This search looks for the strain along [111] under uniaxial stress that brings the density of FeCo (CsCl type) to 8.457 g/cm³. A deviation of up to 0.010 g/cm³ is accepted. All runs use EAM in LAMMPS 22 Jul 2025. Calculations could be carried out at -2, -1, 0, +1 and +2 % and at no other settings.

A first calculation at 0 % returns 8.379 g/cm³. The value obtained so far is too low. Since stretching a crystal usually lowers its density, the search moves to -2 %. This run gives 8.475 g/cm³. The target lies between the results at -2 % and 0 %. The next run is at -1 %, between them. It gives 8.426 g/cm³. No setting meets the target of 8.457 g/cm³. The neighbouring settings -2 % and -1 % give results on either side of it, but neither lies within the tolerance. The closer of the two is -2 %, with 8.475 g/cm³. A straight line between the two results reaches the target at about -1.6 %.